### Effect of pressure on the density of Ir (fcc)

Calculations with PBE in VASP were run to find the pressure that brings the density of Ir (fcc) to 22.157 g/cm³, within 0.010 g/cm³. Calculations can only be run at 0, 1.5, 3 and 4.5 GPa.

Starting at 0 GPa, the calculation yields 21.969 g/cm³. So far the value is too low. Since pressure raises the density, the next setting lies on the side that corrects this, and 1.5 GPa gives 22.063 g/cm³. From a linear estimate through the last two runs, the target lies at about 3.0 GPa. The closest setting, 3 GPa, gives 22.155 g/cm³. Since the result falls within the tolerance of the target, the search ends.